Screening crystals of space group Cm by volume per atom

This search uses PET-OMAD-S in UPET to calculate the volume per atom of 9 crystals of space group Cm, one at a time, until one comes to 14.17 Å³ within 0.50 Å³. Already known for all candidates is the mean atomic mass, listed below.

| candidate | mean atomic mass (u) |
|---|---|
| ScNbSiGeTe8 | 105 |
| Al3GaB2N6 | 21 |
| TaMoAs4 | 96 |
| Cs3RbPd2C4 | 75 |
| Hf5Nb | 164 |
| AlGa5In2As6N2 | 68 |
| Al7Ga2As6P3 | 48 |
| Al3GaSbAs3 | 62 |
| Si3C | 24 |

Earlier results for crystals of space group Cm show that those with a higher mean atomic mass mostly have a larger volume per atom, which helps guide the choice. For the first candidate, Al3GaB2N6, the calculated volume per atom is 9.78 Å³. That is too low, so a crystal with a higher mean atomic mass is next: Al7Ga2As6P3, whose mean atomic mass is 48 u. It gives 22.00 Å³. By a straight line through the two latest points, the target corresponds to a mean atomic mass of about 31 u. We pick Si3C, at 24 u, and get 14.46 Å³. That is a match, which ends the search after three runs.